This search determines the share of Hg replaced by Mg that brings the lattice parameter c of CdHg3SeS3 (Amm2) to 11.474 Å, within 0.004 Å. Calculations use PBEsol and are performed in VASP. Runs are available only at the following settings: 0, 33.3, 66.7 and 100 %.

First run: setting 0 %, result 11.877 Å. The initial run, at the outermost available setting, gave a value that is too high. One side of the range is left. 33.3 % is tried next and yields 11.741 Å. The last two results, joined by a straight line, put the target near 99 %. The run is made at 100 %, the closest available setting, and gives 11.476 Å. The tolerance is met. No further runs are made.

All runs described above are listed below in order of execution.

| share replaced (%) | c (Å) |
|---|---|
| 0 | 11.877 |
| 33.3 | 11.741 |
| 100 | 11.476 |